I want the biaxial strain in its plane at which the minimum direct gap of Hf6TeSeS10 (single layer) reaches 1.04 eV, within 0.02 eV. I calculate it with PBE in GPAW. Only 0, +1, +2 and +3 % can be computed, so I stay with those.

Starting point +1 %. Result: 0.81 eV.

The result is too low. With only one point I do not know which way to move, so I run +3 %: 1.04 eV.

That is within the tolerance, so I stop here.